## Finding the share of Ge replaced by Si at which Ge3N4 (I-43d) has the desired volume per atom

This search concerns Ge3N4 (I-43d): which share of Ge replaced by Si brings its volume per atom to 10.34 Å³, within 0.09 Å³? Each run is a calculation with r2SCAN in the unnamed code. Runs can be carried out at the following settings only: 0, 16.7, 50, 83.3 and 100 %.

The initial run at 0 % gives a value of 11.26 Å³. The first value, obtained at the extreme setting, exceeds the target. Only one side is left open, and the next run, with 16.7 %, gives 10.96 Å³.

By a linear estimate from the last two runs, the target lies near 51 %. The closest available setting, 50 %, gives 10.38 Å³. This value meets the tolerance, and no further runs are needed.